We sought the share of As replaced by P at which the density of GaAlAs2 (Pmn2_1) reaches 3.936 g/cm³, within 0.060 g/cm³, using PBEsol calculations in VASP 6.6.1. Runs are available at 0, 25, 50, 75 and 100 % and at no other settings.

At 75 %, the calculated value is 3.589 g/cm³. This is too low, and since a single run does not indicate which direction to take, a second run was performed at 100 %. It gives 3.247 g/cm³. A straight line through the last two runs reaches the target at about 50 %. The nearest available setting is 50 %, which gives 3.911 g/cm³. With the target of 3.936 g/cm³ now matched within the tolerance, the search ends after three runs.